I sought, among 9 crystals that contain germanium, a crystal with a minimum direct gap of 4.29 eV within 0.10 eV. The minimum direct gap was computed with revTPSS in VASP, one candidate at a time. The atomic positions and cell shapes are those obtained by an earlier relaxation with PBE.

To guide the search, I use the mean atomic mass, which is known for all candidates and given below.

| candidate | mean atomic mass (u) |
|---|---|
| GeSnO4 (I-4m2) | 42.6 |
| SiGe2PbO8 (C2) | 42.4 |
| Si5Ge (P3m1) | 35.5 |
| Mg2HfGeO6 (R3) | 39.6 |
| TiGe2O6 (C2) | 32.1 |
| Ge2SiN4 (I-42d) | 32.8 |
| GeO2 (rutile) | 34.9 |
| Ge3N4 (Fd-3m) | 39.1 |
| SiGe (Cm) | 50.4 |

Among crystals that contain germanium, a higher mean atomic mass has mostly gone together with a smaller minimum direct gap in earlier results, and I let this guide my choice.

I began with GeO2, for which the minimum direct gap comes out as 1.34 eV. The result is below the target. Moving to a lower mean atomic mass, I took TiGe2O6, at 32.1 u, which gives 4.30 eV. I stop here, since this crystal meets the target of 4.29 eV.